This memo records a search for the share of Mg replaced by Cd at which MgZnO2 (P-4m2) reaches a lattice parameter c of 4.942 Å, give or take 0.020 Å. All runs use SevenNet-0 in SevenNet. For this check, calculations are possible at 0, 33.3, 66.7 and 100 % only, and I cannot add intermediate settings.

At 66.7 % the result is 4.785 Å. The result lies below the target. To see which way the value moves, I made a second run at 33.3 %. It comes out at 4.671 Å. That step went the wrong way, so I switched to 100 % on the other side. It gives 4.940 Å. That meets the target within tolerance. I ended the search after three runs.